# A screen of crystals of three elements by mean nearest-neighbour distance

Among 12 crystals of three elements, we seek one whose mean nearest-neighbour distance is 2.158 Å within 0.030 Å, calculating candidates one by one with PET-OMAD-S in UPET. The mean atomic mass of each candidate is already known and listed below.

| candidate | mean atomic mass (u) |
|---|---|
| TaNb2N3 (I4/mmm) | 68 |
| Hf7TaSi8 (Pmmm) | 103 |
| CdHg2S3 (I-4m2) | 102 |
| Sc7GaN8 (Cmmm) | 31 |
| MgCdAg2 (P4/mmm) | 88 |
| KYO2 (R-3m) | 40 |
| NaIO3 (R3m) | 40 |
| MgCd3Ag4 (Im-3m) | 99 |
| TiNbN2 (P-6m2) | 42 |
| Cs2NiF6 (Fm-3m) | 49 |
| Cu3AsSe4 (P-43m) | 73 |
| PbZrO3 (cubic perovskite) | 69 |

For crystals of three elements, earlier results link a higher mean atomic mass with a larger mean nearest-neighbour distance in most cases, which indicates where to look next. Calculation starts with PbZrO3, whose mean nearest-neighbour distance comes out at 2.241 Å. With the result above the target, the search moves to a lower mean atomic mass and takes TaNb2N3 (68 u), which gives 2.149 Å. This crystal is the one sought, which ends the search after two runs.